The question is which of 15 crystals that contain tin has an elastic constant C11 of 161.33 GPa, within 8.00 GPa. We calculate the elastic constant C11 for one candidate at a time, with PET-MAD-S 1.6 in UPET.

Previous calculations provide the mean nearest-neighbour distance of all candidates, and we summarise them in the table that follows.

| candidate | structure | mean nearest-neighbour distance (Å) |
|---|---|---|
| CdSnPbSe3 | P3m1 | 2.9480 |
| Ge2SnPb3 | P3m1 | 2.7728 |
| SiSn | P3m1 | 2.5669 |
| Si8GeSnC10 | R3m | 1.8974 |
| GeSnTeS | P4/mmm | 2.9430 |
| Si7Ge2Sn7 | P3m1 | 2.5324 |
| PtSnO2 | R-3m | 2.0723 |
| Sn4Pb | I-4m2 | 2.8696 |
| HfSnS4 | P-4m2 | 2.4859 |
| Cu4PdSn | F-43m | 2.5722 |
| Mg2SnPb2S5 | R3m | 2.7736 |
| Rb4SnS4 | P-43m | 2.8317 |
| CuAgAuSn | P3m1 | 2.7397 |
| NaSnHBr2 | P4/mmm | 2.6753 |
| ZnSnN2 | R3m | 2.0387 |

For crystals that contain tin, earlier results indicate that the elastic constant C11 is mostly lower when the mean nearest-neighbour distance is larger. The next candidate is chosen with this in mind. The first calculation, for Si7Ge2Sn7, gives 96.06 GPa. We are below the target and go to a smaller mean nearest-neighbour distance: the calculation for HfSnS4, with a mean nearest-neighbour distance of 2.4859 Å, yields 66.00 GPa. The result for HfSnS4 moved away from the target, against the rule of thumb. So the mean nearest-neighbour distance is not all that counts. We continue the search. We are below the target and go to a smaller mean nearest-neighbour distance: the calculation for PtSnO2, with a mean nearest-neighbour distance of 2.0723 Å, yields 156.86 GPa. This crystal is therefore the one we were looking for, and the search ends after three runs.